Calculations with PET-MAD-S 1.6 in UPET were performed for one candidate at a time, to identify which of 13 crystals that contain tantalum has a bulk modulus of 136.1 GPa within 6.0 GPa. The table below lists the formation energy of each candidate as known from earlier calculations.

| candidate | structure | formation energy (eV/atom) |
|---|---|---|
| Ta2V3CN4 | I4/mmm | −1.0247 |
| Hf2TaNbN4 | P3m1 | −1.6099 |
| TaNbC2 | Fd-3m | −0.7213 |
| TaW2Mo | Pmmm | −0.0911 |
| Hf2TiTaSi8 | Pm | −0.4892 |
| TaRuN2 | P3m1 | −0.4147 |
| TaZn2BAs4 | I-4 | −0.0256 |
| Ta2NbC3 | Immm | −0.7281 |
| TaNbN2 | Pc | −1.3344 |
| Ta2W3MoN6 | Amm2 | −0.5845 |
| TiTaAl4 | Amm2 | −0.3875 |
| Ta2Nb2AsP3 | Cm | −0.9737 |
| TaGe2 | P6_222 | −0.1913 |

Within crystals that contain tantalum, earlier results link a higher formation energy to a lower bulk modulus in most cases. The candidates were chosen on this basis.

Starting with TaNbN2, the bulk modulus comes out as 275.4 GPa.

This is above the target, so a crystal with a higher formation energy was chosen next: TiTaAl4, whose formation energy is −0.3875 eV/atom. It gives 115.6 GPa.

Linear estimate: a formation energy of about −0.5090 eV/atom. Nearest remaining candidate: Hf2TiTaSi8, with −0.4892 eV/atom. Result: 137.4 GPa.

With this result within the tolerance, the search is complete. It required three runs.